### Adjusting biaxial strain in the (001) plane to reach a target mean nearest-neighbour distance in ZrHfCu2Si4 (P4mm)

Target: a mean nearest-neighbour distance of 2.52 Å for ZrHfCu2Si4 (P4mm), within 0.01 Å. Setting varied: biaxial strain in the (001) plane. Method: PBE in VASP. Only the settings -2, -1, 0, +1 and +2 % can be used here, so any value in between has to be judged from these runs.

We start at 0 %. This gives 2.55 Å. At this point the result is too high. It is known that stretching a crystal usually moves its atoms apart. Following that, the next run uses -1 %, and the value there is 2.54 Å. The last two runs suggest, by a straight line, a setting of about -3.0 %. At -2 %, the closest available, the result is 2.52 Å. This falls inside the tolerance, so no further runs are needed. In total the search took three runs.